The task is to find the share of Nb replaced by Ti at which ZrNb3B8 (P6/mmm) has a mean nearest-neighbour distance of 2.0064 Å, within 0.0020 Å, using PBEsol calculations in the unnamed code. Not every setting is open to calculation. Runs can be carried out at 0, 33.3, 66.7 and 100 % only.

The first run, at 66.7 %, gives 1.9682 Å. The value is below the target. With a single point the direction is unclear, so the next run is at 33.3 %, giving 1.9856 Å. That was a move in the right direction, only too short. A run further on, at 0 %, yields 2.0054 Å. With that, the target of 2.0064 Å is met within the tolerance after three runs.